Finding the biaxial strain in the (001) plane that gives PtSnSe2S2 (Pm) a chosen mean nearest-neighbour distance

Our task is to find the biaxial strain in the (001) plane at which PtSnSe2S2 (Pm) has a mean nearest-neighbour distance of 2.5850 Å, within 0.0020 Å. Calculations with PBE+D3(BJ), run in VASP 6.6.1, will answer it. Only the settings 0, +1.5, +3 and +4.5 % are open to calculation, and no values in between can be tried.

Our first calculation is made at 0 %. It gives 2.5400 Å. So far the value is too low. Physics gives a clear hint here: stretching a crystal usually moves its atoms apart. Following that hint, we move to +3 % and obtain 2.5696 Å.

The last two points, joined by a straight line, reach the target at about +4.6 %. At +4.5 %, the nearest setting, the result is 2.5843 Å. This is within the tolerance, and the search ends here after three runs.

To keep track of the procedure, the table below shows every run in turn, from the first to the last.

| strain (%) | mean nearest-neighbour distance (Å) |
|---|---|
| 0 | 2.5400 |
| 3 | 2.5696 |
| 4.5 | 2.5843 |